# Finding the biaxial strain in the (001) plane that gives NdBi2BrO4 (P4/mmm) the wanted in-plane stress

The target is an in-plane stress of -3.009 GPa for NdBi2BrO4 (P4/mmm), within 0.500 GPa, and the setting to be found is the biaxial strain in the (001) plane. All runs use PBEsol in VASP. Calculations can be run only at the following settings: -2.4, -1.2, +1.2 and +2.4 %.

Starting at +1.2 %, the calculation gives 2.514 GPa.
With the result too high, the choice of the next setting follows from the fact that more stretching needs more tensile stress. Running -1.2 % gives -2.662 GPa.
This is within the tolerance, so the search ends here after two runs.